# Selection of crystals that contain nitrogen by maximum lasting d-shell moment

Among 11 crystals that contain nitrogen, one with a maximum lasting d-shell moment of 1.607 μB, within 0.060 μB, was sought. Candidates were calculated one after another with PBEsol+DMFT, using w2dynamics. The crystal structures had been relaxed with PBEsol before these calculations. DMFT describes the paramagnet at 600 K. The maximum instantaneous d-shell moment of each candidate, known from earlier calculations, was as follows.

| candidate | structure | max. instantaneous moment of a d shell (μB) |
|---|---|---|
| CaTiN2 | I-42d | 1.379 |
| RuWN2 | P3m1 | 1.570 |
| Ta3V2N5 | P-6m2 | 1.676 |
| Mn3N | P-6m2 | 2.116 |
| HfNbN2 | P6_3/mmc | 1.577 |
| Mn8N | Fm-3m | 2.454 |
| NbGaN2 | P3m1 | 1.631 |
| MoN | rock salt | 1.711 |
| CoCN2 | P6_3/mmc | 1.327 |
| Mn3N2 | I4/mmm | 3.886 |
| Sr3MnN3 | P6_3/m | 2.209 |

Earlier results for crystals that contain nitrogen showed that those with a larger maximum instantaneous d-shell moment mostly had a larger maximum lasting d-shell moment, and this guided the choice of candidates. The first candidate was Ta3V2N5, whose maximum lasting d-shell moment came out as 0.052 μB. Since the value fell short of the target, the next candidate was Sr3MnN3, with a larger maximum instantaneous d-shell moment of 2.209 μB. Its result was 1.569 μB. This was the crystal sought, and the search ended after two runs.